**Tuning the band gap of As4Se3S3 (single layer) through the biaxial strain in its plane**

Which biaxial strain in its plane brings the band gap of As4Se3S3 (single layer) to 0.83 eV, give or take 0.01 eV? The answer comes from PBE calculations in VASP 6.6.1. The data set covers -1, 0, +1 and +2 % and no intermediate settings.

The search opens with a run at 0 %, which gives 0.89 eV. One run cannot show the direction, and this one came out too high. The next run, at -1 %, gives 0.94 eV. A straight line through the last two runs reaches the target at about +1.2 %. The nearest available setting is +1 %, which gives 0.83 eV. With the target of 0.83 eV met within the tolerance, the search ends.